### Control of the strain normal to the plane of SiO2 (P1) by the biaxial strain in the (001) plane

The strain normal to the plane of SiO2 (P1) should reach -0.869 %, within 0.200 %. The biaxial strain in the (001) plane needed for this is found from PBEsol calculations in VASP 6.6.1. Calculations are available only at the following settings: -2, -1, +1 and +2 %.

The run at -2 % comes first and gives 1.846 %. Because a crystal that is stretched in a plane usually gets thinner across it and the value so far is too high, -1 % is the setting to try next. It gives 0.959 %. A linear estimate from the last two runs points to about +1.1 %. The closest setting available is +1 %, which gives -1.001 %. This is within the tolerance, which ends the search after three runs.